# ScAl2GaN4 (Cm): volume per atom controlled by pressure

Which pressure gives ScAl2GaN4 (Cm) a volume per atom of 11.1 Å³, to within 0.1 Å³? PBEsol runs in CP2K 2026.2 settle this. Only the settings 0, 2.5, 5, 7.5 and 10 GPa are available for runs.

A first run at 7.5 GPa yields 11.3 Å³. The result so far is too high. As pressure lowers the volume per atom, the search moves to 10 GPa, which yields 11.1 Å³. That is within the tolerance. The search stops here, after two runs.